This search goes through 8 crystals that contain lithium to find one whose band gap is 3.09 eV, within 0.10 eV. Candidates are run one at a time with PBEsol in SIESTA 5.4.2. We already have the mean atomic mass for all candidates, as listed here.

```
candidate	structure	mean atomic mass (u)
LiTaO2	P6_3/mmc	54.97
Li8SO3	Pm-3m	11.30
Li3VS4	P-43m	25.00
Na3LiB4O8	P1	15.45
Na2LiAs3S6	P2/m	39.17
LiGaS2	I-42d	35.20
LiNbN2	R-3m	31.96
Li2InPt	F-43m	80.95
```

Among crystals that contain lithium, a higher mean atomic mass has mostly gone with a smaller band gap in earlier results, and the search uses this to choose the next candidate.

For the first candidate, Na2LiAs3S6, the calculation gives 0.00 eV.

That is too low, so the next candidate has a lower mean atomic mass: Li8SO3, with 11.30 u. It gives 3.14 eV.

That settles it after two runs: this crystal is the one we were looking for.